For TaC (rock salt), we look for the strain along [111] under uniaxial stress that brings the uniaxial stress to −3.0 GPa, allowing a deviation of 0.7 GPa, and we do so by running PBEsol calculations in GPAW 26.7.0. In answering this, we are restricted to the settings at which a run can be made, namely -1.5, -0.75, +0.75 and +1.5 %.

The first run, at −1.5 %, gives −6.6 GPa. To correct a value that is too low, we use the fact that more stretching needs more tensile stress. It points to −0.75 % as the next setting, for which we find −3.2 GPa. That falls within the tolerance, so no further runs are needed, and the search is complete after two runs.